# How to screen crystals that contain zirconium for a target volume per atom

In this example, the question is which of 9 crystals that contain zirconium has a volume per atom of 10.9 Å³, within 0.2 Å³. We calculate the volume per atom for one candidate at a time, using PBEsol in CP2K.

To guide the choice, the table below gives the known mean atomic mass for every candidate.

```json
[
  {"candidate": "ZrMoC (P31m)", "mean atomic mass (u)": 66},
  {"candidate": "ZrHf2GeO8 (Pmm2)", "mean atomic mass (u)": 54},
  {"candidate": "ZrTiPb2O6 (P4/mmm)", "mean atomic mass (u)": 65},
  {"candidate": "Ba2ZrTiS6 (Fm-3m)", "mean atomic mass (u)": 61},
  {"candidate": "ZrB2 (P6/mmm)", "mean atomic mass (u)": 38},
  {"candidate": "Sr2ZrTiO6 (I4/m)", "mean atomic mass (u)": 41},
  {"candidate": "ZrNi2PtSi4 (Pm)", "mean atomic mass (u)": 65},
  {"candidate": "Zr2Ti2CN3 (R-3m)", "mean atomic mass (u)": 42},
  {"candidate": "ZrSi2GeO8 (C2/m)", "mean atomic mass (u)": 29}
]
```

Among crystals that contain zirconium, those with a higher mean atomic mass have mostly shown a larger volume per atom in earlier results. That rule guides the choice here.

To start, we calculate ZrMoC and obtain 14.2 Å³.

That is too high, so next is a crystal with a lower mean atomic mass: ZrHf2GeO8, at 54 u. It gives 10.7 Å³.

This is the crystal we were looking for, so the search is finished.